It was to be determined at which thickness of a film with (110) faces the electron affinity of Rb2IBr (P4/mmm) comes to 1.66 eV within 0.01 eV. Calculations were performed with VASP 6.6.1 at the PBEsol level. Calculations can be performed only at the following settings: 7.1, 10.6, 14.2 and 17.7 Å.

The starting point was 10.6 Å, for which 1.68 eV was found.

With the value above the target and only one run available, a second point was required. At 7.1 Å, 1.66 eV was obtained. This lies within the tolerance, and the search is ended.